In this part we want to find the pressure at which the minimum direct gap of Cs2SrV4O12 (P4/mmm) reaches 2.635 eV, within 0.004 eV. To answer this we ran calculations with PBEsol in Quantum ESPRESSO 7.5. The runs were limited to 0, 1.5, 3 and 6 GPa, so no other settings were available to us.

The first run, at 0 GPa, gives 2.616 eV. The value from the first run, at the extreme setting, was too low. With only one direction left to go, we moved on to 3 GPa. This run gave 2.651 eV. A straight line through the last two runs reaches the target at about 1.6 GPa. The nearest setting we can use is 1.5 GPa, and it gives 2.633 eV. This meets the target of 2.635 eV within the tolerance, which ends the search.